Screening films with (11-20) faces for a chosen value of the electron affinity

Here the search runs over 12 films with (11-20) faces, seeking an electron affinity of 3.31 eV within 0.04 eV. We compute one candidate at a time, with PBE in GPAW.

The band gap of each candidate is known from earlier calculations and is listed below.

```
candidate           crystal structure                    film  band gap (eV)
InCuO2(11-20)                    R-3m                  10.1 Å            0.2
ZnBeTeS(11-20)                    R3m                   7.8 Å            2.0
Sn3Te2Se(11-20)                 P-3m1                   4.5 Å            1.0
GaInBiAs(11-20)                   R3m                   8.9 Å            0.5
Zn2SeS(11-20)                    P3m1                   9.9 Å            2.1
Si3Sn(11-20)                     P3m1        10.1 Å, H-capped            1.1
Na3Li3Sb2(11-20)                 P3m1                   5.1 Å            0.4
AlGaSbAs(11-20)                  P3m1                   4.2 Å            1.6
Mg2Zn8Te5S5(11-20)                  –  8 Å, Te at the surface            2.3
Al2BiAs(11-20)                   P3m1                  10.7 Å            0.8
Ge4SnC(11-20)                    P3m1                   3.9 Å            0.3
SiGeSn2(11-20)                    R3m         8.7 Å, H-capped            1.0
```

We choose with a rule drawn from earlier results for films with (11-20) faces: a larger band gap mostly means a smaller electron affinity.

Our first choice is Ge4SnC(11-20). Its electron affinity is 4.22 eV. The result lies above the target. We therefore move to Si3Sn(11-20), with a larger band gap of 1.1 eV, and obtain 3.46 eV. That is too high, so next we take a crystal with a larger band gap: AlGaSbAs(11-20), whose band gap is 1.6 eV. It gives 3.71 eV. The result for AlGaSbAs(11-20) moved away from the target, against the rule of thumb, so the band gap is evidently not all that counts. We continue the search. To bring the value down, we pick Zn2SeS(11-20), whose band gap of 2.1 eV is larger. This yields 3.77 eV. Here the rule of thumb fails, since Zn2SeS(11-20) moves the result away from the target. We bear in mind that the band gap is not all that counts and continue. To bring the value down, we pick Mg2Zn8Te5S5(11-20), whose band gap of 2.3 eV is larger. This yields 3.32 eV. The search is therefore over: this crystal meets the requirement.